Protocol: selecting one of the crystals that contain oxygen by its minimum direct gap

I want to find, among 10 crystals that contain oxygen, one with a minimum direct gap of 4.33 eV, within 0.20 eV. I compute the candidates one after another with DD-r2SCANH in VASP. The crystal structures were relaxed beforehand with PBEsol. The candidates and their known mean atomic masses:

```
candidate                  mean atomic mass (u)
Li3VO4 (I-42m)                            16.97
BaTiO3 (Amm2)                             46.64
SrMg2O3 (Immm)                            30.70
PbTiO3 (Amm2)                             60.61
CaTiO3 (Amm2)                             27.19
KTaO2 (P6_3/mmc)                          63.01
Na2GaH4ClO4 (P4/nmm)                      18.27
NaTaO2 (P6_3/mmc)                         58.98
SrTiO3 (Amm2)                             36.70
TaAgO3 (cubic perovskite)                 67.36
```

For crystals that contain oxygen, earlier results show the mean atomic mass and the minimum direct gap mostly moving in opposite directions: a higher mean atomic mass, a smaller minimum direct gap. I choose the candidates with this in mind. For the first candidate, NaTaO2, the result is 2.71 eV. The last value is too low. I continue with BaTiO3, whose mean atomic mass of 46.64 u is lower, and get 4.33 eV. This crystal is the one I was looking for, so the search ends here.